Using PBE in ABINIT 10.8.3, we look for the pressure that brings the volume per atom of SnC (zinc blende) to 15.203 Å³, within 0.060 Å³. Now, runs can be done at 0, 4, 8 and 12 GPa, but not at any other setting.

The first run is at 0 GPa, and it comes out at 16.476 Å³.

The value so far is too high, and since pressure lowers the volume per atom, the next setting to try is 4 GPa, which gives 15.982 Å³.

Drawing a straight line through the last two points puts the target near 10.3 GPa, so we go to 12 GPa, the closest available setting, and get 15.192 Å³.

That is close enough, and with three runs made the search is finished.